Search log for NbNi3 (Pmmn): which biaxial strain in the (010) plane gives a density of 9.449 g/cm³, with a tolerance of 0.020 g/cm³? Each point is a vdW-DF-cx calculation in SIESTA. Only -1.2, 0, +1.2 and +2.4 % are available as settings for the runs.

The search starts at 0 %, which gives 9.305 g/cm³. With the value too low and the fact that stretching a crystal usually lowers its density, -1.2 % is the next setting to run. It yields 9.447 g/cm³. Close enough to 9.449 g/cm³. Done after two runs.